Search among crystals that contain phosphorus for a target elastic constant C11

Using VASP and r2SCAN, the elastic constant C11 is calculated for candidates from a set of 11 crystals that contain phosphorus, one at a time, until a value within 5.0 GPa of 95.1 GPa is found.

The mean nearest-neighbour distance of each candidate, known from earlier calculations, is listed below.

\begin{tabular}{lrr}
\hline
candidate & structure & mean nearest-neighbour distance (Å) \\
\hline
K5Ca2P3 & I4/mmm & 3.215 \\
GaBP2 & P3m1 & 2.082 \\
BaNbPO2 & P4/mmm & 2.342 \\
Al3P2N & I-4m2 & 2.164 \\
Ga2InP3 & P3m1 & 2.385 \\
AlInSbP & P3m1 & 2.496 \\
AlIn2AsP2 & P3m1 & 2.478 \\
Y2PN & P4/mmm & 2.665 \\
InBSbP & R3m & 2.198 \\
Al4SbAs2P & P-42m & 2.454 \\
GaIn2Sb2P & I-4m2 & 2.632 \\
\hline
\end{tabular}

The choice is guided by earlier results for crystals that contain phosphorus: in these, the elastic constant C11 is mostly lower where the mean nearest-neighbour distance is larger.

Candidate 1: AlIn2AsP2. Calculated elastic constant C11: 126.2 GPa. Since the value exceeds the target, the search moves to a larger mean nearest-neighbour distance. GaIn2Sb2P, at 2.632 Å, gives 98.5 GPa. The search is complete: the crystal sought has been identified after two runs.